The question is which of 9 crystals that contain cobalt has a mean nearest-neighbour distance within 0.020 Å of 1.940 Å. PBEsol calculations in the unnamed plane-wave code are done for one candidate at a time.

Each candidate is listed below with its known mean atomic mass.

```
candidate	structure	mean atomic mass (u)
SrYCoO4	I4mm	42.8
Co6AsP	C2	57.4
Fe2Co4Ni	C2/m	58.0
MgCoO2	Pmn2_1	28.8
CaCoO2	P4/mmm	32.8
Fe4Co3Pt	Cmmm	74.4
CoNi2Cu2	R3m	60.7
NbCo2Ru	P4/mmm	78.0
K2CoSe2	Ibam	59.0
```

For crystals that contain cobalt, earlier results indicate that the mean nearest-neighbour distance is mostly larger when the mean atomic mass is higher. This rule guided the next choice.

CoNi2Cu2 is calculated first. Its mean nearest-neighbour distance is 2.447 Å. The value exceeds the target. Next is MgCoO2, whose mean atomic mass is lower, at 28.8 u. The result is 1.928 Å. The result matches the target of 1.940 Å, so this is the crystal sought. The search took two runs.